A target shear modulus among crystals that contain scandium

Which of these 17 crystals that contain scandium reaches a shear modulus of 117.80 GPa? A miss of up to 5.00 GPa is allowed. We compute the shear modulus of one candidate after another, using MACE-MPA-0 in MACE.

We start from known values. Earlier calculations give the volume per atom listed here for each candidate.

| candidate | structure | volume per atom (Å³) |
|---|---|---|
| ScTaPb2O6 | Amm2 | 14.295 |
| YScGa2O6 | R3 | 11.659 |
| ScNi3 | Cu3Au type | 12.788 |
| ScInCu2O4 | P2/m | 13.774 |
| YSc2Ga2N5 | R-3m | 11.349 |
| ScTaIr6B | F-43m | 14.350 |
| ScBS3 | R-3c | 19.271 |
| Sc3GaN4 | C2/m | 11.041 |
| ScGaAg2S4 | I-42m | 23.380 |
| LuY2ScO6 | R3 | 13.731 |
| ScInN2 | P-4m2 | 15.397 |
| Y5ScAs3Te3 | Cm | 26.395 |
| LiScO2 | P4_12_12 | 13.317 |
| SrSc2ZrO6 | Pmc2_1 | 12.586 |
| ScInO2 | P6_3/mmc | 14.783 |
| Ca2ScAuO4 | P4/mmm | 14.121 |
| LuSc2InN4 | P2/m | 12.182 |

For crystals that contain scandium, earlier results link volume per atom and shear modulus. Where the volume per atom is larger, the shear modulus is mostly lower. That steers the search.

Our first choice is ScNi3. The calculation gives 71.78 GPa. The value falls short. We choose Sc3GaN4 next, since its volume per atom, 11.041 Å³, is smaller. It gives 121.16 GPa. This is the crystal we were looking for.